**Adjusting the strain along [001] under uniaxial stress to reach a set transverse strain in MnNi (CsCl type)**

We sought the strain along [001] under uniaxial stress at which the transverse strain of MnNi (CsCl type) reaches 0.5 % to within 0.1 %, using PET-OMat-S calculations in UPET 0.3.1. Runs are available at -2, -1, +1 and +2 % and at no other settings.

The first calculation, at +1 %, gave -0.5 %. The current result was too low, and given that a crystal that is stretched in one direction usually shrinks across it, the appropriate next setting was -1 %. This run returned 0.4 %. The result is within the tolerance, and no further runs were needed. In total the search took two runs.